## A target transverse speed of sound among crystals of space group R3m

We look for a crystal with a transverse speed of sound of 2.6 km/s, give or take 0.1 km/s, among 14 crystals of space group R3m. Each candidate is calculated in turn with PBE in the unnamed plane-wave code. The table below gives the mean nearest-neighbour distance for each candidate, taken from earlier calculations.

| candidate | mean nearest-neighbour distance (Å) |
|---|---|
| AlBSb2 | 2.41 |
| AlInCdO4 | 2.02 |
| MnCdTe2 | 2.77 |
| MgHgTeSe | 2.72 |
| BaCaNCl | 2.69 |
| ZnCdSe2 | 2.53 |
| In2AsP | 2.61 |
| ZnCdO2 | 2.04 |
| Sn4Se7S | 2.71 |
| MgZn4S5 | 2.37 |
| HgSnCO | 2.11 |
| AlIn3As2P2 | 2.53 |
| Al5As2P3 | 2.41 |
| Zn3Cd2Te3Se2 | 2.66 |

In crystals of space group R3m, as earlier results show, the transverse speed of sound mostly decreases as the mean nearest-neighbour distance becomes larger. This served as our guide in the search. The search begins with ZnCdO2. Its transverse speed of sound is 2.1 km/s. To bring the value up, we take AlInCdO4, which has a smaller mean nearest-neighbour distance (2.02 Å). This gives 2.6 km/s. This crystal therefore meets the requirement, which completes the search after two runs.